The question is which share of C replaced by Si gives NbC (rock salt) a density of 6.01 g/cm³, to within 0.06 g/cm³. I answered it with PBE calculations in VASP 6.6.1. Runs are only available at 0, 50, 75 and 100 %.

I started at 100 % and got 5.90 g/cm³. Since the starting run used an extreme setting and fell short, everything left lies on one side of it. 50 % is next and gives 6.61 g/cm³. With the target between the runs at 50 % and 100 %, the next run is at 75 %, giving 6.21 g/cm³. So the search ends without a match. Between neighbouring settings 75 % and 100 % the result passes 6.01 g/cm³, but neither is close enough. Best is 100 %, giving 5.90 g/cm³. Interpolating linearly, 6.01 g/cm³ would be reached at about 91 %.